Among 9 crystals of space group P3m1, which one comes to a maximum zone-centre phonon frequency without LO shift of 325.18 cm⁻¹, within 20.00 cm⁻¹? To find out, r2SCAN+rVV10 calculations are run in the unnamed plane-wave code, one crystal at a time.

The table below collects the volume per atom for every candidate, as found in earlier calculations.

| candidate | volume per atom (Å³) |
|---|---|
| ZnSiGe2O5 | 12.672 |
| TiAsCl | 21.537 |
| MgZnO2 | 11.720 |
| AlGaPN | 15.394 |
| SnAsBr | 28.444 |
| ScInCS | 20.504 |
| ScInSiS | 24.415 |
| ScInGeS | 24.775 |
| Ga3InTeSe3 | 27.209 |

Earlier results for crystals of space group P3m1 show that those with a larger volume per atom mostly have a lower maximum zone-centre phonon frequency without LO shift. This guides the choice of the next candidate. The first candidate is SnAsBr, with a maximum zone-centre phonon frequency without LO shift of 216.32 cm⁻¹. Too low, so a smaller volume per atom is wanted next. ScInGeS, with 24.775 Å³, gives 288.97 cm⁻¹. A linear estimate through the last two points gives a volume per atom of about 22.946 Å³. The remaining crystal closest to that is TiAsCl, at 21.537 Å³. It comes out at 328.13 cm⁻¹. Since this lies within the tolerance, the search ends with this crystal.